### Search over biaxial strain in the (001) plane for a target minimum direct gap in Sr2TiSnO6 (I4/m)

Using VASP 6.6.1 with PBEsol, we look for the biaxial strain in the (001) plane at which the minimum direct gap of Sr2TiSnO6 (I4/m) comes to 3.019 eV, to within 0.006 eV. Runs are possible only at -0.5, 0, +0.5 and +1 %.

The search begins at 0 %, with a result of 3.058 eV.
With the value above target and no direction yet known, a run at +0.5 % follows and yields 3.018 eV.
The target of 3.019 eV is met within the tolerance, and the search is complete after two runs.